Pressure needed for a target lattice parameter c in ZnIn2O4 (Pnma)

Target: a lattice parameter c of 10.52 Å for ZnIn2O4 (Pnma), within 0.02 Å. Setting varied: pressure. Method: SevenNet-0 in SevenNet. Values are available at 0, 1.5, 3, 4.5 and 6 GPa. Other settings have no entries.

At 0 GPa, the first run gives 10.76 Å. Because pressure usually shortens the lattice parameters, a value that is too high calls for a move to 3 GPa. The run with 3 GPa gives 10.52 Å. The target is met within the tolerance. The search ends after two runs.